This experiment determines, with PET-MAD-S 1.6 in UPET, the biaxial strain in the (001) plane at which CuGe2N3 (Cmc2_1) has a density within 0.010 g/cm³ of 6.433 g/cm³. The available settings are limited to -2.4, -1.6, -0.8 and 0 %, and each run uses one of these.

First setting: 0 %. Result: 6.214 g/cm³.

At this stage the result is too low, and stretching a crystal usually lowers its density. Setting -0.8 % is therefore run next. It gives 6.287 g/cm³.

The last two runs, joined by a straight line, place the target at about -2.40 %. At -2.4 %, the nearest setting available, the result is 6.433 g/cm³.

With 6.433 g/cm³, the run at -2.4 % satisfies the target, so the search stops here after three runs.